The question here is which biaxial strain in the (11-20) plane brings the density of TaSiGe (P3_212) to 10.190 g/cm³, within 0.020 g/cm³. I ran PBEsol in VASP to find it. The available runs cover -1, 0, +1 and +2 % and nothing in between.

The run at 0 % comes out at 10.352 g/cm³. At this point the value was too high, and it is known that stretching a crystal usually lowers its density. Following that, I tried +2 %, which gave 10.042 g/cm³. From a straight line through the last two runs I expect the target near +1.0 %, so I go to +1 %, the closest available. The result is 10.196 g/cm³. That is close enough, so no further runs were needed.